We want to know at which biaxial strain in the (001) plane the minimum direct gap of CsSnBrCl2 (P4/mmm) comes to 0.811 eV, allowing a deviation of 0.020 eV. Calculations with r2SCAN in GPAW 26.7.0 give the answer. Keep in mind that the settings are fixed in advance. Only 0, +1, +2 and +3 % can be used.

The search begins with a run at 0 %, which gives 0.668 eV.

The first run used a setting at one end of the range, and its value came out too low. Only settings on one side remain, so the next run uses +1 %. It gives 0.821 eV.

This meets the tolerance, and the search finishes.

Between the runs, an interpolation gives about +0.93 % as the point where the value equals 0.811 eV exactly.